## Finding the share of Al replaced by In that gives AlP (zinc blende) the wanted mean nearest-neighbour distance

We're searching for the share of Al replaced by In that gives AlP (zinc blende) a mean nearest-neighbour distance of 2.4701 Å, plus or minus 0.0100 Å, by running PBE in VASP 6.6.1 at several settings. We can only run the calculation at a fixed set of settings, namely 0, 25, 50, 75 and 100 %.

At 100 %, the first calculation comes out at 2.5804 Å. So the opening run was at the edge of the range, and it gave too high a value. There is no room to go further out, which means every remaining candidate is on one side. We take 75 % next and get 2.4697 Å. That is within the tolerance, so the search ends here, after two runs. If we interpolate between the runs, exactly 2.4701 Å would come at about 75.1 %.